Search over pressure for a chosen density of Al2Ge2Te5 (P-3m1)

A density of 5.949 g/cm³, within 0.020 g/cm³, is targeted for Al2Ge2Te5 (P-3m1) by varying the pressure. All runs were made in Quantum ESPRESSO with rev-vdW-DF2. The available settings are limited to 0, 1, 2 and 4 GPa.

At 0 GPa, a value of 5.691 g/cm³ is obtained. The value so far is too low. Since pressure raises the density, the next run uses 2 GPa, which gives 5.963 g/cm³. With this, the tolerance is satisfied and the search was stopped.